Exercise: at which pressure does the change in volume per atom of InAuTeSe (P3m1) reach -8.05 %, within 0.40 %? Calculations with PBE in VASP 6.6.1 answer this. Only the settings 2, 4, 6 and 8 GPa can be used for runs.

Start at 6 GPa: the result is -10.74 %.

This is too low, and one run cannot show which way to go, so a second run is made at 4 GPa. It gives -7.93 %.

Close enough to -8.05 %, within the tolerance. Done.

To hit -8.05 % exactly, interpolation between the runs suggests about 4.09 GPa.